The aim here is to find the pressure at which the lattice parameter c of TiReS4 (P-6m2) reaches 11.0643 Å, within 0.0300 Å. Calculations with rev-vdW-DF2 in VASP 6.6.1 provide the answer. Runs are available at 0, 2, 4 and 6 GPa and at no other settings.

To begin with, a run at 6 GPa gives 10.6952 Å.

It is known that pressure usually shortens the lattice parameters. Since the value found so far is too low, the search shifts accordingly to 2 GPa, where the result is 11.0455 Å. The run at 2 GPa gives 11.0455 Å, close enough to 11.0643 Å. The search is complete.